The question is which of 13 crystals that contain arsenic has a minimum direct gap of 0.386 eV, within 0.060 eV. I calculate the minimum direct gap with LDA in VASP 6.6.1, one candidate at a time.

The volume per atom of each candidate is known from earlier calculations and appears in the table below.

```
candidate	structure	volume per atom (Å³)
Ga4AsP3	R3m	20.221
Al3GaAsP3	R3m	20.593
AlIn4As2P3	R3m	24.843
NaLi2As	Heusler	15.422
AlIn3As4	P-43m	26.078
Li2SnBiAsS6	P3	20.073
PdAs2	C2/c	18.902
AlIn7As2P6	Pm	24.791
AlIn3As4	Cm	26.103
Ge2As2Te5	P-3m1	26.112
IrAsS	Pmn2_1	16.508
Ca2AsI	R-3m	28.494
LuZn3As2P	P-6m2	23.817
```

Earlier results for crystals that contain arsenic show that those with a larger volume per atom mostly have a smaller minimum direct gap, and I use that to guide the choice. NaLi2As goes first, at 1.847 eV. Since the result lies above the target, I pick AlIn4As2P3, whose volume per atom is larger at 24.843 Å³. It gives 0.417 eV. That is within the tolerance, so this is the crystal the search was for.